Which of 9 crystals that contain magnesium has a minimum direct gap of 1.2 eV, within 0.1 eV? The minimum direct gap is calculated for one candidate at a time, with r2SCAN+rVV10 in the unnamed plane-wave code.

The formation energy of every candidate is known from earlier calculations. Here they are.

\begin{tabular}{lr}
\hline
candidate & formation energy (eV/atom) \\
\hline
MgZnO2 (Pmc2\_1) & -2.281 \\
MgHfGe2O5 (P3m1) & -2.082 \\
MgHfN2 (I4\_1/amd) & -1.743 \\
MgZnSn2O6 (R3) & -2.085 \\
MgZn5Te3Se3 (P3m1) & -0.706 \\
MgBe3O4 (I-42m) & -2.886 \\
Mg4CdSe2S3 (R3m) & -1.427 \\
Cs2MgPbBr6 (Pmm2) & -1.836 \\
MgZnO2 (Pmn2\_1) & -2.278 \\
\hline
\end{tabular}

The choice is guided by earlier results. In crystals that contain magnesium, a higher formation energy mostly comes with a smaller minimum direct gap. Candidate one is MgZnO2 (Pmn2_1). Its calculated minimum direct gap is 2.2 eV. The value is above the target. Next is MgHfN2, with a higher formation energy of -1.743 eV/atom. It gives 1.2 eV. This is close enough to 1.2 eV. The answer is MgHfN2, with 1.2 eV, after two runs.